Calculations with PBEsol in VASP 6.6.1 were used to determine at which pressure the lattice parameter a of Sc (hcp) came to 3.224 Å, within 0.005 Å. Only the settings 0, 1.5, 3 and 6 GPa were available for the runs.

Starting at 0 GPa, the first result was 3.277 Å. Because pressure usually shortens the lattice parameters, and the value obtained so far was too high, the appropriate next setting was 1.5 GPa. It gave 3.251 Å. Drawing a straight line through the last two results placed the target near 3.1 GPa. The closest setting available was 3 GPa, and it gave 3.227 Å. This was within the tolerance, and the search ended there.

All runs described above are listed below in the order in which they were carried out.

| pressure (GPa) | a (Å) |
|---|---|
| 0 | 3.277 |
| 1.5 | 3.251 |
| 3 | 3.227 |